Among 10 crystals of space group P-43m, one with a transverse speed of sound of 5.35 km/s, within 0.10 km/s, is sought. The transverse speed of sound is obtained with PBE in CP2K, one candidate per run.

The following table gives the known mean atomic mass of each candidate.

| candidate | mean atomic mass (u) |
|---|---|
| Si5Ge3 | 44.8 |
| SrLi3AlTe4 | 71.8 |
| Al3InP4 | 40.0 |
| Al4PN3 | 22.6 |
| SrLi3InTe4 | 81.5 |
| Si3Sn5 | 84.7 |
| Si7Sn | 39.4 |
| SrLi3GaTe4 | 76.5 |
| Li3NbS4 | 30.2 |
| Mg4SnN4 | 30.2 |

The candidates are crystals of space group P-43m. For such crystals of space group P-43m, earlier results link a higher mean atomic mass with a lower transverse speed of sound in most cases. The choice relies on this link.

The search starts with SrLi3InTe4, which gives 1.40 km/s. Below target. Next is Al4PN3, chosen for its lower mean atomic mass (22.6 u), with the result 5.41 km/s. The value falls inside the tolerance. This is the crystal the search was for.